Which of 12 lead-doped crystals that contain tellurium has a substitution energy of 0.81 eV, within 0.08 eV? The substitution energy is calculated with r2SCAN in VASP for one candidate at a time. For each candidate, the distance to the site's neighbours is already available from earlier calculations. Values are listed below.

```
candidate	crystal structure	defect	mean distance to neighbours (Å)
Ga2TeS2	I4_1md	Pb-doped, cell of 30 atoms	2.798
Ga2Ag2TeSe3	Fmm2	Pb-doped, cell of 32 atoms	2.973
AlCuTe2	I-42d	Pb-doped, cell of 32 atoms	2.968
AgSbTe2	R-3m	Pb-doped, cell of 28 atoms	3.160
NbAu3Te4	P-43m	Pb-doped, cell of 32 atoms	3.054
Ag2SiTe3	Cmc2_1	Pb-doped, cell of 36 atoms	3.159
ScCuTeS	Pmm2	Pb-doped, cell of 32 atoms	2.689
Bi2TeO2	I4/mmm	Pb-doped, cell of 25 atoms	2.509
Ge3Sn3TeSe5	P3m1	Pb-doped, cell of 36 atoms	3.183
In4Te3	R-3m	Pb-doped, cell of 28 atoms	3.223
InTe	rock salt	Pb-doped, cell of 32 atoms	3.183
GaAgTe2	I-42d	Pb-doped, cell of 32 atoms	3.096
```

Earlier results for lead-doped crystals that contain tellurium show that those with a larger distance to the site's neighbours mostly have a lower substitution energy. This guides the choice of candidates.

The search begins with Pb-doped ScCuTeS, which gives 4.21 eV. Above target. Pb-doped In4Te3, whose distance to the site's neighbours is larger at 3.223 Å, gives -0.20 eV. By a linear estimate from the last two results, the target lies at about 3.101 Å in distance to the site's neighbours. Next is Pb-doped GaAgTe2 (3.096 Å): 1.28 eV. The last two results, joined by a straight line, place the target near a distance to the site's neighbours of 3.136 Å. Pb-doped Ag2SiTe3, with 3.159 Å, is closest of those left. Result: 0.51 eV. In total, four runs were made. The wanted distance to the site's neighbours was expected between 3.096 Å and 3.159 Å, judging by the results and the rule that directed the search. The untried candidates all lie outside this range. The closest result belongs to Pb-doped Ag2SiTe3: 0.51 eV.